The search seeks, among 12 crystals that contain titanium, one with a transverse speed of sound of 5.3 km/s to within 0.1 km/s, calculating each candidate in turn with BEEF-vdW in VASP. Earlier calculations provide the volume per atom for every candidate, as shown below.

\begin{tabular}{lr}
\hline
candidate & volume per atom (Å³) \\
\hline
TiZnCu2Se2S2 (Fmm2) & 21.3 \\
TiZn2GeO6 (R3) & 10.4 \\
Ti4PdPt3Ge4 (P-43m) & 18.0 \\
TiNi3 (Cu3Au type) & 11.9 \\
Ti4C3N (Pm-3m) & 10.0 \\
Ti4Pd3PtGe4 (P-43m) & 17.9 \\
TiNbAl2 (P4/mmm) & 16.5 \\
TiO2 (Fd-3m) & 24.9 \\
TiAl (P4/mmm) & 16.2 \\
Ti3CrN4 (Pm-3m) & 9.5 \\
Ti3Cu (Pm-3n) & 15.7 \\
TiCr3N4 (Pm-3m) & 9.2 \\
\hline
\end{tabular}

Earlier results for crystals that contain titanium show that those with a larger volume per atom mostly have a lower transverse speed of sound, which guides the choice of candidates.

1. Calculation begins with TiNi3, whose transverse speed of sound is 3.4 km/s.
2. To raise the result, TiCr3N4, with a smaller volume per atom of 9.2 Å³, is calculated next: 5.3 km/s.

This crystal is therefore the one sought, and the search ends.